For Nb (bcc), the question is at which share of Nb replaced by W the lattice parameter a reaches 3.1939 Å, within 0.0060 Å. Calculations with PBEsol in the unnamed plane-wave code answer it one run at a time. The calculations can only be carried out at a fixed set of settings, namely 0, 12.5, 62.5, 75 and 100 %.

Starting at 75 %, the calculation returns 3.1786 Å.

That is too low, and a single run does not show which way to move, so a second run is made at 100 %. It gives 3.1531 Å.

Following a straight line through the latest two runs leads to roughly 60 %. At 62.5 %, the closest setting, the value is 3.1926 Å.

That result lies within the tolerance, and the search ends here, after three runs.